Question: which of 9 crystals of space group Im-3m has a shear modulus of 61.78 GPa, within 3.00 GPa? The shear modulus is calculated with MACE-MPA-0 in MACE, one candidate at a time.

Earlier calculations give the volume per atom of each candidate:

| candidate | volume per atom (Å³) |
|---|---|
| Mn3FeNi12 | 11.366 |
| Ti3AlCo4 | 12.723 |
| Ta7W | 17.920 |
| Al7Pd3 | 16.816 |
| AgSe3 | 21.848 |
| Al4Ni3Cu | 12.238 |
| Nb7W | 17.909 |
| CoW7 | 15.550 |
| Ga4CoIr3 | 13.820 |

For crystals of space group Im-3m, a larger volume per atom has mostly gone with a lower shear modulus in earlier results, and the choice follows this.

Ga4CoIr3 is calculated first and gives 49.16 GPa. The result is below the target. A smaller volume per atom is needed, so Al4Ni3Cu (12.238 Å³) comes next and gives 63.93 GPa. With this result the target 61.78 GPa is met, and this crystal is the answer.